Which pressure gives AgCl (rock salt) a mean nearest-neighbour distance of 2.765 Å, within 0.004 Å? Runs with PBE+D3(BJ) in SIESTA settle it. The search is limited to 0, 2, 4 and 6 GPa, as runs at other settings are not possible.

The first run, at 6 GPa, gives 2.679 Å. The current value is too low. It is known that pressure usually brings the atoms closer together. This points to 4 GPa, and the run there gives 2.702 Å. A linear estimate from the last two runs puts the target near -1.5 GPa. The closest setting, 0 GPa, gives 2.765 Å. This meets the target of 2.765 Å within the tolerance, and the search ends after three runs.